Which strain along [100] under uniaxial stress gives Ti2Nb3N5 (C2/m) a volume per atom of 9.99 Å³, within 0.01 Å³? To find out, we ran PBEsol calculations in VASP 6.6.1 at several settings. We were able to run the calculations at -1, 0, +1 and +2 %, and at no other settings.

We begin at 0 %, which yields 10.02 Å³. With the value too high, the choice of the next setting follows from the fact that stretching a crystal usually gives it more volume. Accordingly, −1 % is tried next, and it yields 9.99 Å³. This is within the tolerance, and the search ends with two runs in total.